Among 12 point defects in crystals that contain magnesium, I searched for one whose maximum gap near the Fermi level equals 0.72 eV to within 0.10 eV, using r2SCAN calculations in the unnamed code, one candidate at a time.

For reference, the candidates and their distance to the site's neighbours, known from earlier calculations, are:

```
candidate    crystal structure                      defect  mean distance to neighbours (Å)
MgHg3Te4                 I-42m  Ga-doped, cell of 32 atoms                           2.7077
MgCdS2                    P3m1   P-doped, cell of 36 atoms                           2.5165
Mg3BN3                P6_3/mmc                    16.7% Ge                           1.7637
MgCdSeS                   Pmm2   N-doped, cell of 32 atoms                           2.0992
Mg2Al3GaO8                R-3m  Co-doped, cell of 28 atoms                           1.9375
Mg3Pb4Se4S3                R3m  Cl-doped, cell of 42 atoms                           3.0241
Mg2AlAgS4                I-42m  Cu-doped, cell of 40 atoms                           2.3208
MgO2                      Pa-3  Se-doped, cell of 48 atoms                           1.8110
MgZnSi2N4                 P2_1   O-doped, cell of 32 atoms                           1.7118
MgZn2Hg2Te5              I-4m2  Au-doped, cell of 50 atoms                           2.7393
MgZnSi2O6                   R3   V-doped, cell of 40 atoms                           1.9129
MgZnSiGeO6                  R3  Sb-doped, cell of 40 atoms                           2.2980
```

For point defects in crystals that contain magnesium, earlier calculations show that the maximum gap near the Fermi level mostly falls as the distance to the site's neighbours rises: a larger distance to the site's neighbours usually comes with a smaller maximum gap near the Fermi level. This guided my choice.

The first candidate is Se-doped MgO2, whose maximum gap near the Fermi level comes out as 3.56 eV.

Because this is too high, I picked Au-doped MgZn2Hg2Te5 next, with a larger distance to the site's neighbours (2.7393 Å). The calculation yields 0.64 eV.

This crystal is therefore the one I was looking for.